At which strain along [001] under uniaxial stress does the band gap of Zr3HfO8 (P-4m2) come to 6.18 eV? The tolerance is 0.01 eV. Runs are done with HSE06@PBE in GPAW. Geometry relaxation was done separately, using PBE. Calculations can be done for 0, +1.2, +2.4 and +3.6 % and for no other settings.

The search starts at 0 %, which gives 6.14 eV. An extreme setting was used for the first run. The value it gave was too low. The search can only move one way from there. +2.4 % came next. It gave 6.21 eV. A straight line through the last two runs reaches the target at about +1.4 %. The nearest available setting is +1.2 %. It gives 6.18 eV. This is close enough. The search is complete after three runs.